Matching a target density within a set of crystals of space group Pnma

Sought: which of 8 crystals of space group Pnma has a density of 6.14 g/cm³, within 0.20 g/cm³. The density is calculated with LDA in VASP, one candidate at a time.

Listed below is the mean atomic mass of each candidate, known beforehand.

| candidate | mean atomic mass (u) |
|---|---|
| BiSeBr | 123 |
| TiPtSi | 90 |
| LaYO3 | 55 |
| NaNbO3 | 33 |
| SrLiSb | 72 |
| BiSeI | 138 |
| BiSeCl | 108 |
| ZrPtSi | 105 |

Previous results for crystals of space group Pnma indicate that a higher mean atomic mass mostly comes with a higher density. Candidates were chosen with this in mind.

For NaNbO3, taken first, the density is 4.81 g/cm³.

To bring the result up, LaYO3 is calculated next, with a higher mean atomic mass of 55 u. It gives 6.28 g/cm³.

The crystal sought has been found.